Target: an electron affinity of 2.78 eV, within 0.07 eV, among 11 sheets that contain iodine. Each candidate is calculated in turn with PBE in VASP. The table lists the mean nearest-neighbour distance of the candidates, taken from earlier calculations.

```
candidate	mean nearest-neighbour distance (Å)
ZnSnI4	2.955
InI	3.243
GaI3	2.820
Cd2PI	2.636
YBiI6	3.056
MnI2	2.914
BiSbI6	3.067
HfIN	2.450
CrIO	2.228
CdSnI4	3.081
MgI2	2.947
```

Among sheets that contain iodine, a larger mean nearest-neighbour distance has mostly gone with a smaller electron affinity in earlier results. The search uses this as a guide.

We start with YBiI6, which gives 3.60 eV. The value is above the target. A candidate with a larger mean nearest-neighbour distance, InI at 3.243 Å, gives 2.73 eV. This lies within tolerance, so this crystal is the one sought.